MACE-MPA-0 calculations in MACE are run one candidate at a time to find which of 9 crystals of space group Imm2 has a longitudinal speed of sound of 7.10 km/s, within 0.10 km/s.

Values of the volume per atom from earlier calculations are collected below for all candidates.

| candidate | volume per atom (Å³) |
|---|---|
| TiTaWC3 | 10.563 |
| Ti3Nb2C2N3 | 10.325 |
| NbIrRu2O8 | 11.345 |
| AlGaTlP3 | 22.878 |
| Mg2Zn2CdS5 | 22.527 |
| HfTi3NbN5 | 10.338 |
| ScGa2InO6 | 11.691 |
| In4BAsP4 | 23.799 |
| SiGe5Sn4 | 27.433 |

For crystals of space group Imm2, earlier results indicate that the longitudinal speed of sound is mostly lower where the volume per atom is larger, which informs the choice of candidate. The first candidate is ScGa2InO6, with a longitudinal speed of sound of 6.82 km/s. Since the result is too low, HfTi3NbN5 is chosen for its smaller volume per atom (10.338 Å³). It gives 7.40 km/s. A straight line through the last two results puts the target at a volume per atom of about 11.038 Å³. Of those left, NbIrRu2O8 comes nearest (11.345 Å³), and it gives 6.52 km/s. Too low. Next comes TiTaWC3, whose volume per atom is smaller at 10.563 Å³, and it gives 7.13 km/s. This matches the target of 7.10 km/s within the tolerance, and after four runs the crystal sought has been found.